**Biaxial strain in its plane as a means to set the band gap of BiSb3Te4Se2 (single layer)**

PBE calculations with VASP locate the biaxial strain in its plane giving BiSb3Te4Se2 (single layer) a band gap of 0.56 eV (tolerance 0.01 eV). Calculations are available only at -0.5, 0, +0.5 and +1 %.

Starting at 0 % gives 0.66 eV.

The result lies above the target. To find the direction, we calculate at -0.5 % and obtain 0.69 eV.

The direction was wrong. On the opposite side, at +0.5 %, the result is 0.61 eV.

From a straight line through the last two points, the target lies near +1.12 %. The run at +1 %, closest to it, yields 0.56 eV.

This is within tolerance, and the search ends.